# Which biaxial strain in the (001) plane gives Cs2SnPbI6 (P4/m) the minimum direct gap we want?

Using HSE06@PBE in GPAW, we search for the biaxial strain in the (001) plane at which the minimum direct gap of Cs2SnPbI6 (P4/m) equals 1.16 eV within 0.02 eV. The structures used here come from an earlier relaxation with PBEsol. Keep in mind that runs exist for -3.6, -2.4, -1.2 and 0 % only.

Starting at 0 %, we obtain 1.25 eV. With -2.4 %, the next run gives 1.06 eV. This is the only direction left, because the first run used the last setting at one end of the range and its value was too high. A straight line through the last two runs reaches the target at about -1.1 %. The nearest available setting is -1.2 %, which gives 1.16 eV. That meets the target of 1.16 eV within the tolerance, and the search ends.